Target: a band gap of 1.233 eV, within 0.200 eV, for one of 8 crystals of space group P4_12_12. Calculations are done one at a time with PBEsol in SIESTA.

For each candidate the table gives the mean atomic mass, which is known beforehand.

```
candidate  mean atomic mass (u)
GeF2                       36.9
SiO2                       20.0
SiSe2                      62.0
LiAlO2                     16.5
ZnP2                       42.4
CO2                        14.7
SnF2                       52.2
GeO2                       34.9
```

Choice of candidate uses a trend from earlier results: among crystals of space group P4_12_12, those with a higher mean atomic mass mostly have a smaller band gap. The first calculation, for GeO2, gives 2.973 eV. The result is above target. Next comes SnF2, whose mean atomic mass is higher at 52.2 u, and it gives 3.164 eV. For SnF2 the value went the wrong way. The mean atomic mass alone does not decide the outcome. To bring the value down, SiSe2 is chosen (mean atomic mass 62.0 u, higher). Result: 1.280 eV. Match found. The search ends with this crystal.